The aim is to identify, among 12 crystals of space group Cm, one with a Debye temperature of 170.36 K within 5.00 K. The candidates are calculated one after the other with EAM in LAMMPS.

For each candidate, the volume per atom has already been calculated. The values are given below.

```json
[
  {"candidate": "Co5NiPd", "volume per atom (Å³)": 11.76},
  {"candidate": "FeCo3Ni", "volume per atom (Å³)": 11.16},
  {"candidate": "TiAu4Pt4", "volume per atom (Å³)": 16.14},
  {"candidate": "Co2Ni3Cu2", "volume per atom (Å³)": 11.22},
  {"candidate": "FeCoNi4Pt3", "volume per atom (Å³)": 11.93},
  {"candidate": "Fe2CoNi", "volume per atom (Å³)": 11.32},
  {"candidate": "CoCu", "volume per atom (Å³)": 11.47},
  {"candidate": "Co5Cu", "volume per atom (Å³)": 11.23},
  {"candidate": "FeCo2Pd3", "volume per atom (Å³)": 13.19},
  {"candidate": "Ti2TaCo3", "volume per atom (Å³)": 14.12},
  {"candidate": "CoPd2Pt", "volume per atom (Å³)": 13.84},
  {"candidate": "TaWMo3", "volume per atom (Å³)": 16.09}
]
```

Among crystals of space group Cm, earlier results indicate that the Debye temperature is mostly lower where the volume per atom is larger. The candidates are selected with this in mind.

A value of 423.64 K results for Co2Ni3Cu2, the first candidate. To lower the result, a crystal with a larger volume per atom is required, and TaWMo3, with 16.09 Å³, is selected. It gives 388.56 K. Since the value exceeds the target, a candidate with a larger volume per atom is chosen, namely TiAu4Pt4 (16.14 Å³). The calculation yields 169.86 K. The target of 170.36 K is met within the tolerance, and the search among the crystals ends here.